## Finding the share of Se replaced by Te at which HfTiSe4 (single layer) reaches a target mean nearest-neighbour distance

At what share of Se replaced by Te does HfTiSe4 (single layer) reach a mean nearest-neighbour distance of 2.602 Å, within 0.010 Å? Calculations with SevenNet-0 in SevenNet 0.13.0 can answer that, as follows. The set of settings is fixed at 0, 25, 50, 75 and 100 %, and runs outside that set are not possible.

I started at 75 %, which gives 2.712 Å. This is too high. One run does not show which direction to move in, so the second run is at 50 %, giving 2.683 Å. The direction was right, but the step was too short. At 25 % the result is 2.643 Å. Still short of the target, though moving the right way, so I continued to 0 %, which gives 2.607 Å. That is within tolerance of the target, so the search stops here.